**Setting the band gap of GeBi2Sb2Te7 (P3m1): a search over biaxial strain in the (0001) plane**

At which biaxial strain in the (0001) plane does the band gap of GeBi2Sb2Te7 (P3m1) reach 0.151 eV, within 0.006 eV? This is answered with LDA calculations in CP2K. Before these calculations, all structures had been relaxed with rev-vdW-DF2. Runs are available only at -1, 0, +1 and +2 %.

Starting at 0 %, the calculation gives 0.225 eV. Since the value is too high and a single run gives no direction, the next run is at -1 %. Result: 0.270 eV.

The last two runs, joined by a straight line, put the target near +1.6 %. The run at +2 %, the closest setting available, gives 0.147 eV. This meets the target of 0.151 eV within tolerance, so no further runs are needed.